Screening crystals of space group Pmn2_1 for a target mean nearest-neighbour distance

Which of 11 crystals of space group Pmn2_1 has a mean nearest-neighbour distance of 2.6173 Å, within 0.0200 Å? The mean nearest-neighbour distance is calculated with LDA in VASP 6.6.1, one candidate at a time. We already know the mean atomic mass of each candidate. The values are these:

```
candidate   mean atomic mass (u)
NbWCN                      75.69
GaInAs2                    83.60
CoPtSiGe                   88.68
HgCdSe2                   117.74
GaInN2                     53.14
Ti2Ni2SiGe                 52.31
CoIrSiGe                   87.97
GaInSb2                   107.02
NiPtGe2                    99.76
GaInP2                     61.62
NiRuSiGe                   65.12
```

The choice is guided by earlier results for crystals of space group Pmn2_1, in which a higher mean atomic mass mostly comes with a larger mean nearest-neighbour distance.

Our first choice is NiRuSiGe, and its mean nearest-neighbour distance is 2.3569 Å.

This is too low, so the next candidate should have a higher mean atomic mass: CoPtSiGe, with 88.68 u. It gives 2.3310 Å.

The result for CoPtSiGe moved away from the target, against the rule of thumb, so the mean atomic mass is not all that counts. The search continues. Since the value is too low, we choose HgCdSe2, whose mean atomic mass is higher, at 117.74 u. Its result is 2.6162 Å.

The search is therefore complete after three runs, and this crystal is the answer.